The task: find the biaxial strain in the (0001) plane at which ScCu3Se3 (R-3) has a mean nearest-neighbour distance of 2.454 Å, within 0.001 Å. We calculate with PBEsol in GPAW 26.7.0. We treat the settings as a discrete list: -1.5, 0, +1.5 and +3 %. A run at any value outside this list is not possible.

A first calculation at 0 % gives 2.437 Å. The last value is too low, and stretching a crystal usually moves its atoms apart. So we step to +1.5 %, where the calculation returns 2.445 Å.

We fit a straight line to the last two runs and read off about +3.2 %. The run at +3 %, nearest to that, gives 2.453 Å. That value lies close enough to the target, 2.454 Å, and we stop after three runs.